For Si3GeO8 (P2/m), we look for the biaxial strain in the (001) plane that gives a density of 4.561 g/cm³, accepting a deviation of 0.010 g/cm³. The runs are done with LAMMPS 22 Jul 2025 at the rigid-ion Morse level. No settings other than 0, +1, +2 and +3 % can be used for a run.

The starting point is 0 %, with a result of 4.580 g/cm³. Known from physics: stretching a crystal usually lowers its density. With the current value too high, the search moves to +1 % and obtains 4.527 g/cm³. The target of 4.561 g/cm³ is enclosed by the results for 0 % and +1 %, two neighbouring settings, but the tolerance is met by neither. The nearer result belongs to 0 % and is 4.580 g/cm³. If one joins the two results by a straight line, it crosses the target at about +0.4 %.